We calculate the lattice parameter c of Ga2AsP (R3m) with PBEsol in VASP at several values of the share of Ga replaced by Si until it equals 19.200 Å within 0.009 Å. The calculations can be run at 0, 7.14, 12.5 and 25 % and at no other setting.

First, at 12.5 %, the result is 19.151 Å.

Too low, but which way to go is not yet known. At 7.14 %: 19.198 Å.

This lies within the tolerance. Done after two runs.